The search covers 13 films with (110) faces that contain oxygen, of which one with a surface energy of 1.30 J/m², to within 0.05 J/m², is required. Each candidate is calculated individually with rigid-ion Morse in LAMMPS.

Previous calculations supply the following values of the mean nearest-neighbour distance for the candidates.

| candidate | crystal structure | film | mean nearest-neighbour distance (Å) |
|---|---|---|---|
| Ca4ZnO5(110) | I4/m | 15.9 Å | 2.24 |
| TiSnO4(110) | I4_1md | 4.7 Å | 1.87 |
| ZrSiO4(110) | I4_1/amd | 4.6 Å | 1.70 |
| Zn2SiO4(110) | I-42d | 5.0 Å | 1.68 |
| BaO(110) | rock salt | 11.7 Å | 2.72 |
| CaO(110) | rock salt | 8.6 Å | 2.35 |
| SrO(110) | rock salt | 3.6 Å | 2.46 |
| TiO2(110) | I4_1/amd | 4.0 Å | 1.79 |
| Ca2Ge3O8(110) | C2/m | 10.3 Å | 1.86 |
| Mg3ZnO4(110) | P4/mmm | 4.2 Å | 2.09 |
| Li2SiO3(110) | Cmc2_1 | 4.6 Å | 1.65 |
| SiGeO4(110) | I4_1md | 8.6 Å | 1.71 |
| ZrTiO4(110) | Pmc2_1 | 7.1 Å | 1.89 |

Among films with (110) faces that contain oxygen, a larger mean nearest-neighbour distance has in earlier results mostly gone together with a lower surface energy. The search draws on this tendency. The first candidate is SrO(110), for which the surface energy comes out as 1.04 J/m². This result is too low, so a crystal with a smaller mean nearest-neighbour distance is taken next: Ca4ZnO5(110), with a mean nearest-neighbour distance of 2.24 Å. It gives 1.25 J/m². This crystal thus satisfies the criterion, and the search ends here.